Among 11 crystals that contain beryllium, one with a minimum optical phonon frequency of 159.45 cm⁻¹, within 5.00 cm⁻¹, is sought. Candidates are calculated one at a time with PET-OMat-S in UPET 0.3.1. Earlier calculations give the bulk modulus of each candidate, as listed in the table below.

| candidate | bulk modulus (GPa) |
|---|---|
| ZnBe4Ag (F-43m) | 119.83 |
| LiBeSb (P4/nmm) | 37.98 |
| Be2CdHgSe4 (P3m1) | 52.99 |
| MgBe3SeS3 (R3m) | 73.04 |
| Zn3BeSeS3 (P3m1) | 68.07 |
| Zn4BeSe5 (I-4m2) | 59.01 |
| Na2BeSnS4 (I-4) | 35.11 |
| Be3HgSe2S2 (R3m) | 65.74 |
| BeFeNiSi (F-43m) | 222.62 |
| BeCuS2 (P-4m2) | 84.23 |
| Na2Be3S4 (P-6m2) | 37.19 |

For crystals that contain beryllium, earlier results show that a higher bulk modulus mostly goes with a higher minimum optical phonon frequency, and this guides the choice.

First, Na2BeSnS4 is calculated, giving 94.29 cm⁻¹.

This result is too low, so a crystal with a higher bulk modulus is taken next: MgBe3SeS3, with a bulk modulus of 73.04 GPa. It gives 58.78 cm⁻¹.

Contrary to the rule of thumb, MgBe3SeS3 lies further from the target, which shows that the bulk modulus does not decide alone. The search continues. Since the result is too low, ZnBe4Ag is taken next, with its higher bulk modulus of 119.83 GPa. It gives 157.76 cm⁻¹.

With this value inside the tolerance, the search is complete after three runs.